At which pressure does the lattice thermal conductivity at 300 K of AlInSbP (Pmm2) come to 17.4 W/(m K), within 0.1 W/(m K)? We answer this with calculations using PBEsol in VASP. The setup permits runs at 0, 0.5, 1 and 2 GPa. No intermediate or further settings enter the calculation.

We start at 0 GPa and obtain 17.9 W/(m K). The value from the first run is too high. That run used an extreme setting, so the search moves to the one side left open and tries 1 GPa. The result is 17.4 W/(m K). This lies within the tolerance, and the search ends after two runs.